Here is how I searched 15 crystals that contain rhodium for an elastic constant C11 of 265.55 GPa, within 10.00 GPa. The runs used r2SCAN in VASP 6.6.1, one candidate at a time. These are the formation energies from earlier calculations, one per candidate.

```
candidate      structure  formation energy (eV/atom)
Rh2Bi       antifluorite                       0.099
NbRh              P4/mmm                      -0.460
TaRh              P4/mmm                      -0.494
Rh2P        antifluorite                      -0.835
PtRhSi      half-Heusler                      -0.864
Al4Co2RhRu        I4/mmm                      -0.773
RhPb              P6/mmm                      -0.143
VRh3          Cu3Au type                      -0.416
ThRh3         Cu3Au type                      -0.743
MnCoRhGe           F-43m                      -0.444
Rh2Sb       antifluorite                      -0.385
Rh3Si2Se2           R-3m                      -0.207
Rh7W               Fm-3m                      -0.106
Rh3Ge2Se2           R-3m                      -0.253
Rh3Pb2Te2           R-3m                      -0.242
```

For crystals that contain rhodium, earlier results show a clear trend. A higher formation energy usually means a lower elastic constant C11. So I picked candidates with that in mind.

1. The first run was for TaRh. It gave an elastic constant C11 of 406.19 GPa.
2. Too high. Next was RhPb, with a higher formation energy of -0.143 eV/atom. The result was 204.61 GPa.
3. Drawing a straight line through the last two points gives a formation energy of roughly -0.249 eV/atom. Rh3Ge2Se2, at -0.253 eV/atom, is the nearest one left. It gave 198.49 GPa.
4. With Rh3Ge2Se2 the result moved the wrong way. So formation energy isn't the only factor. I continued from there. To bring the value up, the next candidate is MnCoRhGe, whose formation energy is lower at -0.444 eV/atom. The result is 263.93 GPa.

This one fits, so I stopped here.